Screening crystals that contain palladium by net spin moment per atom

Question: which of 11 crystals that contain palladium has a net spin moment per atom of 0.581 μB, within 0.040 μB? The net spin moment per atom is calculated with vdW-DF in SIESTA, one candidate at a time. All calculations use structures relaxed earlier with PBEsol.

The density of states near the Fermi level of each candidate is known from earlier calculations and listed below.

```
candidate	DOS within 0.2 eV of the Fermi level (states/eV per atom)
Fe4Co2NiPd (P4mm)	0.923
Fe2PdPt (Pmmm)	0.632
MnFePd6 (P4/mmm)	0.677
Co2NiPd (P2_1/m)	0.952
CoPd (Pmma)	1.101
CoPd (P4/mmm)	1.229
MnFeNi3Pd3 (Pmm2)	0.694
Ni2Pd (C2/c)	1.586
Ni3Pd (R-3m)	1.581
CoNi2Pd2 (R3m)	1.317
Co2Pd (Immm)	1.107
```

The choice uses a trend from earlier results for crystals that contain palladium: where the density of states near the Fermi level is higher, the net spin moment per atom is mostly smaller.

1. CoPd (Pmma) is calculated first and gives 1.097 μB.
2. The value exceeds the target, so the choice moves to a higher density of states near the Fermi level. Ni3Pd (1.581 states/eV per atom) gives 0.560 μB.

That is the crystal we were looking for, found after two runs.